Sought here is the biaxial strain in the (100) plane that gives LiLa2NiSb4 (P-4m2) a mean nearest-neighbour distance of 2.908 Å within 0.002 Å. The values come from PBE in the unnamed code. Sampling is restricted to -2, -1, 0, +1 and +2 %, with nothing in between.

At 0 %, the first run gives 2.929 Å. So far the result is too high. Because stretching a crystal usually moves its atoms apart, the search turns to -1 %. The run there gives 2.909 Å. The target of 2.908 Å is met within the tolerance, and the search is complete after two runs.